Which strain along [010] under uniaxial stress gives the wanted minimum direct gap for Zn3CdTeSe3 (Cm)

Target: a minimum direct gap of 0.65 eV for Zn3CdTeSe3 (Cm), within 0.01 eV. I vary the strain along [010] under uniaxial stress and calculate with r2SCAN, using GPAW 26.7.0. The geometries come from an earlier PBEsol relaxation. I have no settings other than -3.6, -2.4, -1.2 and 0 % to work with.

At 0 % the result is 0.90 eV. I started at one end of the available settings and the value was too high. Every remaining setting lies on one side. With −1.2 % the value is 0.83 eV. A linear estimate gives about −4.3 %. I take −3.6 %, the nearest setting, and get 0.65 eV. That meets the target: −3.6 %, with 0.65 eV.